Using CP2K with PBE, we search for the biaxial strain in the (0001) plane that gives Si3Ge (P3m1) a strain normal to the plane of −0.4 %, accepting any result within 0.1 % of this value. The setup permits computations at -2.4, -1.2, +1.2 and +2.4 %, and no further settings are included in the series.

Starting at −1.2 %, we obtain 0.4 %. As the current result is too high and a crystal that is stretched in a plane usually gets thinner across it, the search continues on the side this indicates, with +2.4 %. That run gives −0.6 %.

Drawing a straight line through the two most recent results, we estimate that the target is reached near +1.7 %. We therefore run at +1.2 %, the closest available setting, and obtain −0.3 %. The result therefore agrees with the target of −0.4 % within the tolerance, and no further runs are needed.